Using VASP 6.6.1 with mBJ, candidates from 14 crystals of four elements are calculated one by one until the effective electron mass matches 0.23 mₑ within 0.04 mₑ. Structures were not relaxed with the method used here but earlier, with PBEsol.

Earlier calculations give the minimum direct gap of each candidate, listed in the table below.

| candidate | structure | minimum direct gap (eV) |
|---|---|---|
| SrZr2PbO6 | I-42m | 4.29 |
| ScAl2InO6 | R3 | 5.50 |
| Al2Ga2Bi2S9 | Pbam | 2.05 |
| Mg2ScGa3O8 | R-3m | 5.47 |
| Mg2GeSnN4 | Pc | 3.14 |
| ZnCdW2O8 | P2 | 3.96 |
| CsRbPb2I6 | P4/mmm | 1.79 |
| ZnBe3Se2S2 | P3m1 | 4.46 |
| HfTiPb2O6 | Imm2 | 3.45 |
| MgCdSn2O6 | R3 | 3.71 |
| Mg3GaInO6 | R3m | 4.24 |
| Zr2HfTiO8 | C222 | 4.01 |
| Cd4TeSeS2 | P3m1 | 1.18 |
| Mg2SiSnN4 | I-4 | 3.58 |

To pick the next candidate, we use a trend seen in earlier results for crystals of four elements: a larger minimum direct gap mostly comes with a larger effective electron mass.

We start with MgCdSn2O6. Its effective electron mass comes out as 0.35 mₑ. Since the result is too high, we pick a crystal with a smaller minimum direct gap, namely Mg2SiSnN4 (3.58 eV), and get 0.33 mₑ. That is too high, so the next candidate should have a smaller minimum direct gap: HfTiPb2O6, with 3.45 eV. It gives 1.21 mₑ. For HfTiPb2O6, the value moved the wrong way. The minimum direct gap alone does not decide the outcome, so we keep going. With the value above the target, CsRbPb2I6 is chosen for its smaller minimum direct gap of 1.79 eV. It yields 0.20 mₑ. This crystal matches the target of 0.23 mₑ within the tolerance, so it is the one we were looking for.